We want to find the pressure that brings the mean nearest-neighbour distance of RbHgBr3 (cubic perovskite) to 2.89 Å, with a tolerance of 0.01 Å, using PBEsol calculations in VASP. In this exercise the calculations can be carried out only at the settings 0, 1, 2, 3 and 4 GPa, so the answer must be chosen from among these values.

A first calculation at 0 GPa yields 2.99 Å. At this stage the value is too high. It is known that pressure usually brings the atoms closer together, and so the setting 2 GPa should bring the value closer to the target. The run gives 2.93 Å.

A linear estimate from the last two points puts the target at roughly 3.3 GPa, so the next run is at 3 GPa, the nearest setting we can use. It yields 2.91 Å. The straight line through the two latest runs meets the target at about 4.0 GPa. Taking the nearest available setting, 4 GPa, we find 2.89 Å. The result lies within the tolerance, and the search for 2.89 Å is complete after four runs.